Selection among crystals that contain beryllium by volume per atom

Among 14 crystals that contain beryllium we look for a crystal whose volume per atom is 21.58 Å³ to within 0.50 Å³. Each candidate is calculated separately with PET-OMAD-S+D3(BJ), using UPET. For all candidates the mean atomic mass is known in advance:

| candidate | mean atomic mass (u) |
|---|---|
| BeSe (zinc blende) | 44 |
| ZnBeSe2 (Pmc2_1) | 58 |
| ZnBe3O4 (Amm2) | 20 |
| MgBeHgS3 (P3m1) | 55 |
| BeF2 (Ibam) | 16 |
| Be2TeSe (P-4m2) | 56 |
| Be2SeS (I-42d) | 32 |
| BeO (P4_2/mnm) | 13 |
| Be3CdSe3S (R3m) | 51 |
| ZnBeO2 (P3m1) | 27 |
| ZnBeCdSe3 (P3m1) | 71 |
| ZnBeHgS3 (P3m1) | 62 |
| Be4Te3Se (P-43m) | 62 |
| BeS (zinc blende) | 21 |

Earlier results for crystals that contain beryllium show that those with a higher mean atomic mass mostly have a larger volume per atom. This guides the choice of candidates.

1. The search begins with ZnBeSe2, and the result is 18.86 Å³.
2. Since the value falls short of the target, we turn to a crystal with a higher mean atomic mass, ZnBeCdSe3 (71 u). Its result is 21.58 Å³.

The search ends here after two runs: this crystal meets the target.